## Locating the pressure at which Pb3Te2Se (P-3m1) attains a target mean nearest-neighbour distance

Objective: the pressure at which Pb3Te2Se (P-3m1) has a mean nearest-neighbour distance of 3.1327 Å, to within 0.0030 Å. Method: PBE as implemented in Quantum ESPRESSO. Calculations are available only at the following settings: 0, 1, 2 and 3 GPa.

An initial run at 0 GPa gives 3.1999 Å. The current value is too high. Since pressure usually brings the atoms closer together, the next run uses 1 GPa and gives 3.1753 Å. A linear fit to the two most recent results places the target near 2.7 GPa. At 3 GPa, the nearest setting available, the result is 3.1326 Å. This agrees with the target within the tolerance. The search ends after three runs.